### Crystals that contain silicon screened for mean nearest-neighbour distance

I used PBEsol in VASP to find which of 10 crystals that contain silicon reaches a mean nearest-neighbour distance of 2.406 Å. The tolerance was 0.020 Å, and each run covered one candidate. Below is the mean atomic mass of each candidate, known before the search.

| candidate | structure | mean atomic mass (u) |
|---|---|---|
| In2Si2O7 | C2/m | 36.2 |
| TiTaSi4 | P2_1/m | 56.9 |
| Ni4Pt3IrSi8 | Pm | 77.3 |
| Hf3TiSi2Ge2 | Fmmm | 98.1 |
| Si14GeSn | Cm | 36.5 |
| Sr4Al3GaSi4H4 | P3m1 | 38.6 |
| Pd2Si | P-62m | 80.3 |
| CaNi2Si2 | I4/mmm | 42.7 |
| SiSn2O4 | spinel | 47.1 |
| Mg4SiPbO8 | F-43m | 32.9 |

Earlier results for crystals that contain silicon show that those with a higher mean atomic mass mostly have a larger mean nearest-neighbour distance. I used that to choose among the candidates.

1. The search began with In2Si2O7. That gives 1.724 Å.
2. Too low, so I picked Pd2Si, whose mean atomic mass is higher at 80.3 u. Its result is 2.460 Å.
3. Joining the last two results with a straight line, the target falls at a mean atomic mass of about 77.1 u. Of the remaining crystals, Ni4Pt3IrSi8 is closest, at 77.3 u. It gives 2.328 Å.

The short answer is that the search found nothing. In total it took three runs. Based on what we computed and on the search rule, the mean atomic mass we need lies between 77.3 u and 80.3 u. I went through the candidates we had not tried yet. None of them has a mean atomic mass in that range. The best we got was 2.460 Å, for Pd2Si.